In this section I look among 10 crystals that contain gallium for one whose Young's modulus is 99.0 GPa, to within 4.0 GPa. Each candidate was calculated in turn with PBE, using VASP 6.6.1. Earlier calculations provide the formation energy of every candidate, and I collect them here.

```
candidate    structure  formation energy (eV/atom)
Ga3InSbP3          R3m                      −0.243
Al3GaP2N2           Pm                      −0.688
Al3GaSb2AsP         Pm                      −0.286
GaNi         CsCl type                      −0.364
Al2GaBN4          P3m1                      −0.859
Ga4As3P          P-43m                      −0.361
Al2GaInN4        P-42m                      −0.732
AlGa2As3         I-4m2                      −0.393
Al4GaInSb6        P3m1                      −0.144
GaFe2Co         P4/mmm                      −0.128
```

In earlier results for crystals that contain gallium, the formation energy and the Young's modulus have mostly moved in opposite directions, a higher formation energy going with a lower Young's modulus. I follow this trend in picking the next candidate.

A first calculation, for Al2GaBN4, gives 197.6 GPa. This is too high, so I turned to a crystal with a higher formation energy: AlGa2As3, whose formation energy is −0.393 eV/atom. It gives 99.8 GPa. I stop here, since this crystal meets the target of 99.0 GPa.